Goal: a band gap of 9.3 eV, within 0.2 eV, among 14 crystals that contain nitrogen. Candidates are calculated singly with GLLB-SC in GPAW 26.7.0. All calculations start from structures that had been relaxed with PBE. The table below lists the mean atomic mass of every candidate, known beforehand.

<table>
<tr><th>candidate</th><th>mean atomic mass (u)</th></tr>
<tr><td>SrMgZnN2 (P2/m)</td><td>41</td></tr>
<tr><td>Al5GaN6 (Cm)</td><td>24</td></tr>
<tr><td>Al7GaN8 (P3m1)</td><td>23</td></tr>
<tr><td>Ge2SnN4 (Pm)</td><td>46</td></tr>
<tr><td>YScN2 (P4/mmm)</td><td>40</td></tr>
<tr><td>Al2InN3 (P3m1)</td><td>35</td></tr>
<tr><td>Zn2GeSnN4 (Pc)</td><td>47</td></tr>
<tr><td>Al5InN6 (P3m1)</td><td>28</td></tr>
<tr><td>ScInPN (P3m1)</td><td>51</td></tr>
<tr><td>Ge3Sn3N8 (P-6)</td><td>49</td></tr>
<tr><td>Hf2GeN4 (Pm)</td><td>69</td></tr>
<tr><td>MgSiN2 (Pna2_1)</td><td>20</td></tr>
<tr><td>YGa3N4 (Pm)</td><td>44</td></tr>
<tr><td>AlNO4 (I-4)</td><td>17</td></tr>
</table>

Among crystals that contain nitrogen, a higher mean atomic mass mostly goes with a smaller band gap, as earlier results show. The search uses this to pick candidates. For the first candidate, Al5GaN6, the result is 5.5 eV. The result is too low. With a lower mean atomic mass of 17 u, AlNO4 is next and gives 9.4 eV. The match is within the tolerance, so the search over crystals is complete.